I looked for a band gap of 2.600 eV, within 0.100 eV, among 8 crystals that contain selenium. Each candidate was calculated in turn, using r2SCAN in VASP. Before these runs, the structures were relaxed with a different method, PBEsol.

Each candidate's mean atomic mass was already available:

```
candidate      structure  mean atomic mass (u)
K2Se        antifluorite                    52
SiSe2              I-42d                    62
ZnAl2Se4          spinel                    62
GaInBi2Se6         P-6m2                   108
Hg3Te2Se           P-3m1                   156
ScSbSe3               Cc                    81
SnSe2              I-42d                    92
GaSbSe3               Cc                    86
```

For crystals that contain selenium, earlier results show a clear trend. A higher mean atomic mass usually means a smaller band gap. So I picked candidates with that in mind.

The first run was for ZnAl2Se4. It gave a band gap of 2.122 eV.

The result was below the target. So I went to a lower mean atomic mass and chose K2Se (52 u). That gave 2.599 eV.

This one fits, so I stopped here.